The uniaxial stress of Ba2YTaO6 (Fm-3m) was calculated with VASP at the PBE level for several values of the strain along [110] under uniaxial stress, until a value of −3.9 GPa was reached within 0.4 GPa. Only the settings -2, -1, +1 and +2 % could be sampled in the calculations.

The first calculation, performed at −1 %, yielded −1.9 GPa.

The value obtained so far was too high. Since more stretching needs more tensile stress, the search moved to −2 %, which gave −3.8 GPa. This result agrees with the target within the tolerance, so that no further runs were required.